### Targeting a given density within crystals that contain rhodium

Calculations with r2SCAN in the unnamed code were performed for one candidate at a time, to identify which of 10 crystals that contain rhodium has a density of 19.09 g/cm³ within 0.40 g/cm³.

For all candidates, the mean atomic mass is already known and is given in the following table.

| candidate | mean atomic mass (u) |
|---|---|
| AuRh (P4/nmm) | 149.94 |
| Al3Ni2Rh (P4/mmm) | 50.21 |
| TaRh (P4/mmm) | 141.93 |
| LiYbRhSb (F-43m) | 101.17 |
| RhSn2 (fluorite) | 113.44 |
| LiYRhSb (F-43m) | 80.13 |
| Pt3Rh (Cu3Au type) | 172.04 |
| Al3RhIr2 (P4/mmm) | 94.72 |
| RhP2 (P2_1/c) | 54.95 |
| TaRh (P4/nmm) | 141.93 |

Among crystals that contain rhodium, a higher mean atomic mass has mostly gone with a higher density in earlier results, and the selection was made accordingly.

The calculation for AuRh, taken first, yields 15.89 g/cm³. To raise the result, a candidate with a higher mean atomic mass was selected: Pt3Rh, with 172.04 u. It gives 19.18 g/cm³. This crystal is the one sought, and the search ends after two runs.